This search goes through 11 crystals that contain silicon for a band gap of 5.67 eV, within 0.20 eV. HSE06+D3(BJ) calculations in VASP treat one candidate at a time. Before these calculations, each structure was relaxed with PBE. Each candidate's mean atomic mass, known beforehand, is given below.

| candidate | mean atomic mass (u) |
|---|---|
| Si4SnC5 (R3m) | 29.11 |
| Mg2SiO4 (spinel) | 20.10 |
| Zn4Si2GeSnN8 (P1) | 38.82 |
| Si2GeC3 (P3m1) | 27.47 |
| SiGe3O8 (P-4m2) | 31.16 |
| Si3GeO8 (Cmmm) | 23.74 |
| Zn2SiSnN4 (Pc) | 41.70 |
| Si3GeO8 (P-4m2) | 23.74 |
| HgSiPN (P3m1) | 68.41 |
| Si5GeN8 (Pm) | 23.22 |
| ZnSiN2 (P3m1) | 30.37 |

In earlier results for crystals that contain silicon, mean atomic mass and band gap mostly move in opposite directions. A candidate with a higher mean atomic mass is therefore expected to have a smaller band gap. SiGe3O8 comes first. Its band gap is 5.25 eV. That is too low, so the next candidate has a lower mean atomic mass: Si4SnC5, at 29.11 u. It gives 1.90 eV. Si4SnC5 goes against the rule of thumb: its result lies further from the target. The mean atomic mass alone does not decide. The search goes on. Since the value is too low, Mg2SiO4 is tried next for its lower mean atomic mass of 20.10 u. It gives 6.62 eV. The last two results, joined by a straight line, reach the target at a mean atomic mass of about 21.91 u. Of those left, Si5GeN8 (23.22 u) is closest. It gives 5.48 eV. A match. Search finished after four runs.